This entry documents a search for the biaxial strain in the (001) plane at which Ni3Pd2RuSi3 (Amm2) attains a density of 8.397 g/cm³ (tolerance 0.010 g/cm³), using SevenNet-l3i5 in SevenNet. The search is restricted to the computed settings, namely -1.5, 0, +1.5 and +3 %.

At +3 %, the initial calculation yields 8.233 g/cm³.
As stretching a crystal usually lowers its density, and the value obtained so far was too low, the search continued with +1.5 %. The result was 8.317 g/cm³.
On a straight line through the last two results, the target lies at approximately +0.1 %. At 0 %, the closest available setting, the value is 8.400 g/cm³.
The result is close enough to 8.397 g/cm³, so no further runs are needed. The search took three runs.